The aim was to find the biaxial strain in the (0001) plane at which the minimum optical phonon frequency of MgZnO2 (P3m1) reached 128.58 cm⁻¹, within 0.50 cm⁻¹. This was determined by calculations with PBE in VASP. The runs were restricted to the following settings: -1, 0, +1 and +2 %.

A first calculation at 0 % yielded 129.78 cm⁻¹.

The value lay above the target. Since a single run gave no direction, a second was made at +2 %, giving 137.68 cm⁻¹.

That step had been in the wrong direction, and the search turned to -1 %, where the result was 127.12 cm⁻¹.

The search ended without a matching setting. Between -1 % and 0 %, which were adjacent, the results bracketed 128.58 cm⁻¹ without either lying within the tolerance. The nearest value, 129.78 cm⁻¹, belonged to 0 %. A straight line through both results crossed 128.58 cm⁻¹ near -0.5 %.

The table below gives every run described above, in the order of execution.

| strain (%) | min. optical phonon at Γ (cm⁻¹) |
|---|---|
| 0 | 129.78 |
| 2 | 137.68 |
| -1 | 127.12 |